# A crystal with a set effective electron mass among crystals of space group R-3m

Target: an effective electron mass of 0.423 mₑ, within 0.020 mₑ. Candidates: 13 crystals of space group R-3m. Method: PBEsol in GPAW, one candidate per run. Earlier calculations provide these minimum direct gaps for the candidates:

| candidate | minimum direct gap (eV) |
|---|---|
| ZrTiO4 | 1.86 |
| SrCdF4 | 4.48 |
| NaCuBr2 | 1.24 |
| NaYF4 | 6.81 |
| GaInN2 | 0.63 |
| NaInSe2 | 1.24 |
| SrMgSe2 | 2.25 |
| NaScSe2 | 1.89 |
| Mg6As3P | 0.75 |
| LiBiSe2 | 0.88 |
| CsPt2S3 | 1.28 |
| ZnGeN2 | 1.03 |
| RbNaI2O8 | 2.10 |

Among crystals of space group R-3m, earlier results link a larger minimum direct gap to a larger effective electron mass in most cases. The search uses this.

The search starts with ZrTiO4, which gives 0.917 mₑ. Above the target. Next is GaInN2, whose minimum direct gap is smaller at 0.63 eV, giving 0.269 mₑ. Drawing a straight line through the two latest points gives a minimum direct gap near 0.92 eV, so LiBiSe2 (0.88 eV) is next. It gives 0.174 mₑ. The result for LiBiSe2 moved away from the target, against the rule of thumb, so the minimum direct gap is not all that counts. The search goes on. Since the result lies below the target, CsPt2S3 comes next, with a larger minimum direct gap of 1.28 eV. Its value is 0.503 mₑ. Since the result lies above the target, ZnGeN2 comes next, with a smaller minimum direct gap of 1.03 eV. Its value is 0.425 mₑ. With this result, the crystal sought is found after five runs.